Finding the strain along [010] under uniaxial stress that gives TaSbO5 (Amm2) a target volume per atom

The goal is the strain along [010] under uniaxial stress that brings the volume per atom of TaSbO5 (Amm2) to 14.08 Å³, within 0.01 Å³. We calculate with SevenNet-l3i5 in SevenNet. The data set contains runs at -2.4, -1.6, -0.8 and 0 % only.

We start at 0 % and obtain 14.14 Å³. Because the value is too high and stretching a crystal usually gives it more volume, the search chooses −1.6 % next. That run returns 14.03 Å³. From a linear estimate through the last two points, the target lies near −0.87 %. We take −0.8 %, the nearest setting, and get 14.08 Å³. The target, 14.08 Å³, is reached within the tolerance, and the search stops.

Here, in chronological order, are all the runs covered above.

| strain (%) | volume per atom (Å³) |
|---|---|
| 0 | 14.14 |
| −1.6 | 14.03 |
| −0.8 | 14.08 |